Search among 12 crystals that contain strontium for a formation energy of −2.8295 eV/atom, within 0.0900 eV/atom. Method: PBEsol in Quantum ESPRESSO, one candidate per run.

Candidates, with mean atomic mass as already known:

```
candidate    structure  mean atomic mass (u)
Sr4MgTi3O10      I-4m2                  37.7
SrLaPd4As4        C2/m                  95.2
Na2SrPbS4        I-42m                  58.6
SrMnPt            Imma                 112.5
Sr2ZrHfO6         P4mm                  54.1
Ba3SrCl8         Pm-3m                  65.3
SrAsH              R3m                  54.5
BaSrRuO4          I4mm                  55.7
SrZn2As2         P-3m1                  73.6
Sr3Mn2O8          R-3m                  38.5
BaSrHfPbO6       F-43m                  70.7
SrLi4Se2I2      P4/mmm                  58.6
```

Among crystals that contain strontium, a higher mean atomic mass mostly goes with a higher formation energy, according to earlier results. The search uses this.

First candidate: BaSrRuO4. Its formation energy is −2.1620 eV/atom.

Too high. Next is Sr3Mn2O8, with the lower mean atomic mass of 38.5 u, giving −2.3857 eV/atom.

Above target. Sr4MgTi3O10, whose mean atomic mass is lower at 37.7 u, gives −2.8785 eV/atom.

With a target of −2.8295 eV/atom, this crystal meets the criterion, and no further crystals are needed.